To see where the ionisation energy of MoS2 (P6_3/mmc) comes to 5.43 eV within 0.03 eV, I varied the number of layers and calculated each case with PBE+D3(BJ) in VASP. Runs are possible only at 1, 2, 3 and 4 layers.

I started at 3 layers and got 5.29 eV.

That is too low, and from one run I couldn't tell which way to go, so I tried 4 layers next. It gave 5.25 eV.

That moved away from the target. I switched to 2 layers, on the other side, and got 5.41 eV.

This is close enough to 5.43 eV, and the search ended with that run.